**Search for a wanted minimum direct gap among crystals that contain zinc**

We look for a crystal with a minimum direct gap of 0.79 eV, within 0.04 eV, among 8 crystals that contain zinc. Candidates are calculated one at a time with optB86b-vdW, using VASP. The structures used here come from an earlier relaxation with PBEsol. The table below lists the mean atomic mass of each candidate, which is already known.

```
candidate	mean atomic mass (u)
ZnHgSiSe2S2 (P-4)	74
MgZn2O3 (P3m1)	34
KLuZnH6 (P3m1)	32
ZnCdSeS (R3m)	72
ZnGeO2 (P3m1)	43
MgZnPb3Te5 (Cm)	135
ZnCd4Se2S3 (Imm2)	77
MgZnO2 (Pmc2_1)	30
```

In earlier results for crystals that contain zinc, the mean atomic mass and the minimum direct gap mostly move in opposite directions, so that a higher mean atomic mass tends to mean a smaller minimum direct gap. The candidates are picked with this in mind.

Starting with ZnGeO2, the calculated minimum direct gap is 0.57 eV.

The result is below the target. We therefore move to a crystal with a lower mean atomic mass, namely MgZnO2 (30 u), which gives 2.15 eV.

A linear estimate puts the target at a mean atomic mass of about 41 u. Of the remaining crystals, MgZn2O3 comes closest with 34 u, and its calculation gives 1.34 eV.

After three runs, the search ends without a match. The results so far, together with the rule that guided the search, place the wanted crystal at a mean atomic mass between 34 u and 43 u. None of the remaining candidates falls in that range. The closest result was that of ZnGeO2, at 0.57 eV.